At which pressure does the volume per atom of TaVO5 (Pm) come to 12.21 Å³, within 0.03 Å³? Calculations with PET-MAD-S 1.6 in UPET answer this. Runs can only be set up at the following settings: 0, 1.5, 3 and 4.5 GPa.

At 0 GPa, the first run gives 12.43 Å³. So far the result is too high, and it is known that pressure lowers the volume per atom. The search therefore continues with 1.5 GPa and obtains 12.19 Å³. That is close enough to 12.21 Å³ to lie within the tolerance, so the search stops after two runs. If one interpolates between the runs, 12.21 Å³ itself falls at about 1.37 GPa.